**Locating the target maximum zone-centre phonon frequency without LO shift in a screen of crystals of space group P4/nmm**

We look for a crystal among 14 crystals of space group P4/nmm with a maximum zone-centre phonon frequency without LO shift of 456.17 cm⁻¹, to within 8.00 cm⁻¹. Each run covers one candidate, with AM05 in SIESTA.

Known mean nearest-neighbour distance of the candidates, from earlier calculations:

```
candidate,mean nearest-neighbour distance (Å)
KMgSb,3.157
KMgP,2.896
KMgBi,3.226
SrGeN2,2.054
KMgAs,2.974
NbSiAs,2.597
SnClF,2.675
CaClF,2.553
ZrSiS,2.590
MoSiAs,2.552
LaAgSO,2.514
BaClF,2.840
LaCuSO,2.373
KCdSb,3.139
```

The choice is guided by earlier results for crystals of space group P4/nmm: there, a larger mean nearest-neighbour distance mostly means a lower maximum zone-centre phonon frequency without LO shift.

KMgSb comes first and gives 269.60 cm⁻¹.

The result is below the target, so the next candidate has a smaller mean nearest-neighbour distance. SnClF, at 2.675 Å, gives 291.44 cm⁻¹.

Too low. We move to a smaller mean nearest-neighbour distance and take SrGeN2 (2.054 Å), which gives 731.39 cm⁻¹.

A straight line through the last two results puts the target at a mean nearest-neighbour distance of about 2.442 Å. Of the remaining candidates, LaCuSO comes nearest (2.373 Å) and gives 464.33 cm⁻¹.

The last two results, joined by a straight line, point to a mean nearest-neighbour distance near 2.383 Å. Among those left, LaAgSO at 2.514 Å is closest, and it gives 459.24 cm⁻¹.

That matches the target of 456.17 cm⁻¹, so this crystal is the one sought. The search ends after five runs.